A search was made among 8 crystals of the Cu3Au type for a Young's modulus of 56 GPa, within 5 GPa, with each candidate calculated in turn using MACE-MPA-0 in MACE 0.3.16. The following table records the mean nearest-neighbour distance of the candidates, taken from calculations made earlier.

\begin{tabular}{lr}
\hline
candidate & mean nearest-neighbour distance (Å) \\
\hline
Au3Pd & 2.9055 \\
Ni3Au & 2.6170 \\
Li3Cd & 2.9636 \\
Al3Pt & 2.7529 \\
Fe3Mo & 2.5415 \\
Fe3Pd & 2.6389 \\
Mg3Al & 3.0956 \\
LiGa3 & 2.8848 \\
\hline
\end{tabular}

Earlier results for crystals of the Cu3Au type showed that those with a larger mean nearest-neighbour distance mostly had a lower Young's modulus, and this guided the choice of candidates.

For Ni3Au, the first candidate, the calculated Young's modulus was 198 GPa.

To lower the result, a candidate with a larger mean nearest-neighbour distance was selected, namely Mg3Al (3.0956 Å). It gave 57 GPa.

This crystal matched the target of 56 GPa, and the search ended after two runs.